# Finding the right biaxial strain in the (0001) plane for a target minimum direct gap of SrCaF4 (R-3m)

At what biaxial strain in the (0001) plane is the minimum direct gap of SrCaF4 (R-3m) equal to 10.26 eV, within 0.02 eV? We settle this with G0W0@PBE calculations in VASP. The crystal structures had been relaxed beforehand, using PBEsol. Keep in mind that the runs are limited to -1.5, 0, +1.5 and +3 %.

Our first calculation is at +1.5 %, and it gives 10.38 eV.

Too high so far. A second run at +3 %, to learn the direction, gives 10.27 eV. That meets the target, so we stop after two runs.